Using MACE 0.3.16 with MACE-MPA-0+D3(BJ), candidates among 13 crystals of three elements are calculated one by one until one has a shear modulus of 19 GPa, within 2 GPa.

The table below gives the mean nearest-neighbour distance of the candidates as found in earlier calculations.

| candidate | mean nearest-neighbour distance (Å) |
|---|---|
| ZrHfO4 (I-4m2) | 2.079 |
| Hf2Se3S (Pm) | 2.594 |
| NaAgCl2 (P4/mmm) | 2.769 |
| GdGa3O6 (Cm) | 1.910 |
| Ce3ZrO8 (P4/mmm) | 2.306 |
| Y5GaN6 (P-6m2) | 2.250 |
| Ga2TeSe (P3m1) | 2.499 |
| In3SbAs2 (Pm) | 2.677 |
| TaSbO4 (Cmmm) | 2.046 |
| MgTiO3 (cubic perovskite) | 2.070 |
| MoTeSe (P-6m2) | 2.630 |
| Ga5InP6 (Cm) | 2.374 |
| RbK5I6 (C2/m) | 3.490 |

Among crystals of three elements, a larger mean nearest-neighbour distance mostly goes with a lower shear modulus, according to earlier results. The choice follows this. For MgTiO3, taken first, the shear modulus is 74 GPa. Since the value is too high, a crystal with a larger mean nearest-neighbour distance is chosen next. This is RbK5I6, with 3.490 Å, and it gives 6 GPa. The result is below target. Next comes NaAgCl2, whose mean nearest-neighbour distance is smaller at 2.769 Å, and it gives 12 GPa. To bring the value up, MoTeSe is chosen (mean nearest-neighbour distance 2.630 Å, smaller). Result: 26 GPa. The last two results, joined by a straight line, point to a mean nearest-neighbour distance of about 2.700 Å. Taking In3SbAs2, at 2.677 Å, gives 18 GPa. Close enough to 19 GPa, so this crystal is the answer. Stopped after five runs.